For 13 crystals of three elements, the band gap is calculated successively with PBE0 in PySCF 2.15.1 until one is found with a value of 2.146 eV, within 0.200 eV. Structural relaxation preceded these calculations and was performed with PBEsol. Each candidate's mean atomic mass has been determined previously and is shown below.

| candidate | structure | mean atomic mass (u) |
|---|---|---|
| Al4Sb3As | P-4m2 | 69 |
| Li2CuSb | F-43m | 50 |
| Pb3Te2S | P-3m1 | 151 |
| Cd4Te3Se | P-43m | 114 |
| InAlSb2 | P-4m2 | 96 |
| ScAl3N4 | P-43m | 23 |
| SnSiO4 | F-43m | 35 |
| ZrHfO4 | Cmmm | 56 |
| HfTiO4 | Cmmm | 48 |
| CdSnS2 | R-3m | 74 |
| GePb2Se3 | P-3m1 | 121 |
| K4ICl3 | Pm-3m | 49 |
| Cd3TeS2 | P3m1 | 88 |

In crystals of three elements, a higher mean atomic mass has usually been associated with a smaller band gap. This observation, limited to crystals of three elements, guides the order in which candidates are examined. Starting with Cd4Te3Se, the calculated band gap amounts to 1.919 eV. As the result is too low, InAlSb2 is chosen next, its mean atomic mass of 96 u being lower. It produces 1.957 eV. This crystal is therefore the one sought, and the search concludes.